The goal is a volume per atom of 24.1 Å³ for MgZnPI (P3m1), with a tolerance of 0.3 Å³, and the setting we vary is the pressure. Each run is a PBE calculation in GPAW 26.7.0. We can only run the calculation at a fixed set of settings, namely 0, 2, 4 and 8 GPa.

Our first setting is 0 GPa, and it gives 29.4 Å³. The value so far is too high. We know that pressure lowers the volume per atom, so the next setting should lie on the side that corrects this. That points to 2 GPa, which gives 27.5 Å³. Using a straight line through the two latest runs, we'd expect the target at about 5.6 GPa. We run the nearest setting, 4 GPa, and get 26.1 Å³. A straight line through the last two results hits the target at roughly 6.9 GPa. The nearest setting to that is 8 GPa, which gives 23.9 Å³. This is close enough to the target of 24.1 Å³, and we can stop.